# Search over biaxial strain in the (100) plane for a target density in SrCuO2 (P4/mmm)

The target is a density of 5.84 g/cm³ for SrCuO2 (P4/mmm), with a tolerance of 0.02 g/cm³. We vary the biaxial strain in the (100) plane and compute each setting with r2SCAN in the unnamed code. Runs are possible only at -3.6, -2.4, -1.2 and 0 %, and the search therefore stays within this set.

The first run, at 0 %, gives 5.78 g/cm³. So far the value is too low. We know that stretching a crystal usually lowers its density. The next run therefore uses -2.4 % and returns 5.97 g/cm³.

Drawing a straight line through the last two results, we expect the target at about -0.8 %. The run at -1.2 %, the nearest setting, yields 5.87 g/cm³. Neither -1.2 % nor 0 % gives a result within the tolerance, although the target of 5.84 g/cm³ lies between them and no setting exists in between. The closer of the two is -1.2 % with 5.87 g/cm³. Drawing a straight line between both results, we estimate -0.8 %.

The table that follows gives the complete list of runs, ordered as we perform them.

```
strain (%)  density (g/cm³)
0                      5.78
-2.4                   5.97
-1.2                   5.87
```